### Searching crystals that contain thallium for a target volume per atom

Among 9 crystals that contain thallium, we look for a volume per atom of 16.6 Å³, with a tolerance of 0.6 Å³. The volume per atom is calculated with LDA in VASP, one crystal after another.

Below, each candidate is shown with its mean atomic mass, which is known beforehand.

```
candidate,structure,mean atomic mass (u)
NaTlS2,P-4m2,72.9
TlBr,CsCl type,142.1
CsTl,CsCl type,168.6
YTl,rock salt,146.6
YTl,zinc blende,146.6
TlS,rock salt,118.2
TlSbO2,R-3m,89.5
RbTl3,Fm-3m,174.7
Tl2S,CdI2 type,146.9
```

Earlier work on crystals that contain thallium shows that their volumes per atom mostly grow with their mean atomic masses, so the mean atomic mass of a candidate is a fair guide to its volume per atom.

The search begins with TlS. Its calculated volume per atom is 22.9 Å³. Since the value is too high, we move to TlSbO2, which has a lower mean atomic mass (89.5 u). The result is 16.4 Å³. So this is the crystal that matches the target of 16.6 Å³, and the search ends.